# Search over biaxial strain in the (0001) plane for a target density of Ti2InC (P6_3/mmc)

The question addressed is at which biaxial strain in the (0001) plane the density of Ti2InC (P6_3/mmc) reaches 5.88 g/cm³, within 0.01 g/cm³. This is answered by PET-OMat-S calculations in UPET. For this question, results can be obtained at -1, 0, +1 and +2 % only.

A first run was made at 0 %, giving 6.07 g/cm³.
The result so far is too high. Given that stretching a crystal usually lowers its density, the appropriate next setting is +2 %, and the value obtained with it is 5.88 g/cm³.
The tolerance is met, so the search is ended here.